Tuning the uniaxial stress of SiGe6Pb (Amm2) by strain along [010] under uniaxial stress

The question is: what strain along [010] under uniaxial stress brings the uniaxial stress of SiGe6Pb (Amm2) to -1.555 GPa, to within 0.100 GPa? The calculations use PBE in GPAW 26.7.0. The available settings are -1.6, -0.8, +0.8 and +1.6 %. Values between them cannot be run.

At -0.8 %, the first run gives -0.727 GPa. At this point the result is too high. It is known that more stretching needs more tensile stress. Applying this, the next setting is -1.6 %, and the run gives -1.511 GPa. The value is close enough to the target of -1.555 GPa, so no further run is needed.